This search looked for the biaxial strain in the (001) plane that brought the mean nearest-neighbour distance of W3Mo3B2P2 (Amm2) to 2.2266 Å, with a tolerance of 0.0020 Å, using LDA in GPAW. Runs were possible only at the following settings: -2, -1, 0, +1 and +2 %.

Starting at 0 %, the calculated value was 2.2390 Å.

As the value exceeded the target and one run could not show the direction, a second run was made at +1 %. It returned 2.2322 Å.

From the last two runs, a linear estimate placed the target near +1.8 %. The nearest available setting, +2 %, gave 2.2277 Å.

This met the tolerance, and no further runs were needed. In total, three runs were made.

The table below lists every run described above, in the order in which it was carried out.

| strain (%) | mean nearest-neighbour distance (Å) |
|---|---|
| 0 | 2.2390 |
| 1 | 2.2322 |
| 2 | 2.2277 |